Among 12 crystals that contain calcium, we look for one whose formation energy equals −1.87 eV/atom to within 0.08 eV/atom. The formation energy is calculated with PET-MAD-S 1.6+D3(BJ) in UPET 0.3.1, one candidate after another.

Earlier calculations provide the mean nearest-neighbour distance for each of the candidates, and we collect these values in the table that follows.

| candidate | mean nearest-neighbour distance (Å) |
|---|---|
| Ca3PbI8 (P-3m1) | 3.141 |
| CaBiS2F (P4/nmm) | 2.501 |
| BaSrCa4F12 (C2/m) | 2.382 |
| Ca4CI4 (I4/mmm) | 2.925 |
| SrCaNCl (R3m) | 2.619 |
| CaCdF4 (Pmmn) | 2.328 |
| BaCaNCl (R3m) | 2.663 |
| Rb2CaH2Cl2 (P4/mmm) | 2.677 |
| Cs2CaH2Cl2 (P4/mmm) | 2.753 |
| Ca3MgCl8 (C2/m) | 2.606 |
| CaBr2 (fluorite) | 3.068 |
| Cs5Ca2As3 (I4/mmm) | 3.454 |

Since earlier results for crystals that contain calcium mostly pair a larger mean nearest-neighbour distance with a higher formation energy, we can use the mean nearest-neighbour distance to steer the search among these candidates.

The first candidate is Ca4CI4, and the calculation gives a formation energy of −1.30 eV/atom.

This is too high, so a crystal with a smaller mean nearest-neighbour distance is chosen next: Rb2CaH2Cl2, with a mean nearest-neighbour distance of 2.677 Å. It gives −1.50 eV/atom.

Since the result is too high, CaBiS2F comes next. Its mean nearest-neighbour distance of 2.501 Å is smaller. The calculation gives −2.06 eV/atom.

The straight line through the two most recent results reaches the target at a mean nearest-neighbour distance of about 2.561 Å. Choosing the nearest remaining crystal, Ca3MgCl8 with 2.606 Å, we find −2.63 eV/atom.

Against the rule of thumb, the result for Ca3MgCl8 moved away from the target, so the mean nearest-neighbour distance alone does not settle the matter. We proceed with the next step. To raise the result, a candidate with a larger mean nearest-neighbour distance is selected: BaCaNCl (2.663 Å), giving −1.77 eV/atom.

As the last result is too high, we pick SrCaNCl, whose mean nearest-neighbour distance of 2.619 Å is smaller, and find −1.83 eV/atom.

That falls within the tolerance, so the search ends here with this crystal after six runs.